Screening crystals that contain aluminium for a given band gap

The aim is to find, among 9 crystals that contain aluminium, a crystal with a band gap of 1.844 eV, to within 0.200 eV. Each candidate is calculated in turn with HSE06 in VASP 6.6.1. I used structures that had already been relaxed with PBE. The mean atomic mass is already known for each candidate, as listed below.

```
candidate	mean atomic mass (u)
LuSc2AlO6 (R3)	38.79
AlIn4As2P3 (R3m)	72.90
ScAlO3 (Cm)	23.99
AlSb (wurtzite)	74.37
Al3GaB2N6 (Cm)	21.36
ZnAl2P2I2 (P1)	62.16
YAl2InN4 (Cmmm)	39.21
Al2GaInSb4 (Pmm2)	90.69
ScAlSb2 (R3m)	78.86
```

Earlier results for crystals that contain aluminium show that those with a higher mean atomic mass mostly have a smaller band gap. I use this to guide the choice. I start with AlIn4As2P3, which gives 1.020 eV. Below the target, so the next candidate should have a lower mean atomic mass. ZnAl2P2I2, at 62.16 u, gives 1.577 eV. Since the value falls short, I move to a lower mean atomic mass and choose YAl2InN4 (39.21 u). The result is 1.904 eV. This crystal fits the requirement. Search complete.